**Looking through crystals that contain titanium for a given density of states near the Fermi level**

Among 13 crystals that contain titanium, I searched for one with a density of states near the Fermi level of 0.861 states/eV per atom, within 0.040 states/eV per atom. The calculations used AM05 in VASP, one candidate per run. Here is the mean nearest-neighbour distance of each candidate, taken from earlier calculations.

```json
[
  {"candidate": "TiNbPb2O6", "structure": "P4/mmm", "mean nearest-neighbour distance (Å)": 2.1291},
  {"candidate": "ZrTiN2", "structure": "P4/mmm", "mean nearest-neighbour distance (Å)": 2.1978},
  {"candidate": "TiMo", "structure": "R-3m", "mean nearest-neighbour distance (Å)": 2.6595},
  {"candidate": "Ti3Ag", "structure": "I4/mmm", "mean nearest-neighbour distance (Å)": 2.7778},
  {"candidate": "TiAlCuPt", "structure": "F-43m", "mean nearest-neighbour distance (Å)": 2.6342},
  {"candidate": "Ti2TaGe6", "structure": "C222", "mean nearest-neighbour distance (Å)": 2.6471},
  {"candidate": "Ti2SiGe", "structure": "Immm", "mean nearest-neighbour distance (Å)": 2.6053},
  {"candidate": "Ti2NbRu4W", "structure": "Pmmm", "mean nearest-neighbour distance (Å)": 2.6249},
  {"candidate": "TiTaN2", "structure": "P4/mmm", "mean nearest-neighbour distance (Å)": 2.1412},
  {"candidate": "Hf2Ti7", "structure": "Amm2", "mean nearest-neighbour distance (Å)": 2.6827},
  {"candidate": "TiCr3N4", "structure": "Pm-3m", "mean nearest-neighbour distance (Å)": 2.0582},
  {"candidate": "Ti2CN", "structure": "R-3m", "mean nearest-neighbour distance (Å)": 2.1227},
  {"candidate": "TiTaW2", "structure": "P4mm", "mean nearest-neighbour distance (Å)": 2.7216}
]
```

The choice was guided by earlier results for crystals that contain titanium. In those, a larger mean nearest-neighbour distance mostly came with a higher density of states near the Fermi level.

1. Ti2CN came first. Its density of states near the Fermi level is 0.325 states/eV per atom.
2. The value is too low. Next came Ti2SiGe, with a larger mean nearest-neighbour distance of 2.6053 Å. That gives 0.613 states/eV per atom.
3. That is too low. So the next candidate has a larger mean nearest-neighbour distance: Ti3Ag, at 2.7778 Å. It gives 1.467 states/eV per atom.
4. From the last two runs, a linear estimate gives a mean nearest-neighbour distance of roughly 2.6554 Å. TiMo has 2.6595 Å, the nearest of those left. The result is 1.262 states/eV per atom.
5. Too high, so I picked Ti2NbRu4W, whose mean nearest-neighbour distance is smaller at 2.6249 Å. Its result is 0.834 states/eV per atom.

So this is the crystal that meets 0.861 states/eV per atom.